The target is a density of 7.171 g/cm³ for Hf2TeSeS2 (P3m1), with a tolerance of 0.020 g/cm³. Runs with PBE+D3(BJ) in VASP 6.6.1 are made at different values of the biaxial strain in the (0001) plane until it is met. Calculations are available only at -1.2, 0, +1.2 and +2.4 %.

A first run at 0 % gives 7.300 g/cm³. The value so far is too high. It is known that stretching a crystal usually lowers its density. The next run therefore uses +2.4 %, which gives 7.069 g/cm³. The last two runs define a straight line that meets the target at roughly +1.3 %. The setting +1.2 % lies closest to this. It gives 7.176 g/cm³. The target of 7.171 g/cm³ is thus met within the tolerance. The search ends after three runs.